The task is to find, among 13 crystals that contain lanthanum, one with a band gap of 0.795 eV, to within 0.100 eV. Each candidate needs its own PBE calculation in CP2K. You start from structures that were already relaxed with PBEsol.

The mean atomic mass is known for all candidates and appears in the following table.

```
candidate           mean atomic mass (u)
La3Y3TaNbSe14 (P1)                    94
LaWAs3 (R-3c)                        110
LaNbO4 (P2_1)                         49
La2TaSbO8 (Cm)                        59
La4CuPtO8 (Cmmm)                      67
La3Y3TaNbO14 (P1)                     54
LaFePdGe2 (F222)                      89
LaYV2O8 (I-4m2)                       38
LaVMo2 (P2/m)                         95
La2ReO5 (P4/n)                        68
LaCrAsS (P4/nmm)                      74
La2Zr2O7 (Fd-3m)                      52
KLaMg2O4 (P4/mmm)                     36
```

Earlier results for crystals that contain lanthanum show that a higher mean atomic mass mostly goes with a smaller band gap. We use this to choose the next candidate.

The search begins with LaWAs3. The calculation yields a band gap of 0.000 eV. Since the value falls short of the target, LaVMo2 comes next, with a lower mean atomic mass of 95 u. It gives 0.000 eV. The result lies below the target. You move to a lower mean atomic mass and pick LaFePdGe2 (89 u), which yields 0.000 eV. The value is too low. Next is LaCrAsS, whose mean atomic mass of 74 u is lower, and the result is 0.000 eV. To raise the value, you take La2TaSbO8, with a lower mean atomic mass (59 u), and obtain 3.025 eV. A linear estimate from the last two results points to a mean atomic mass near 70 u. The closest remaining candidate is La2ReO5 (68 u), which yields 0.828 eV. That matches the target of 0.795 eV, and the search ends after six runs.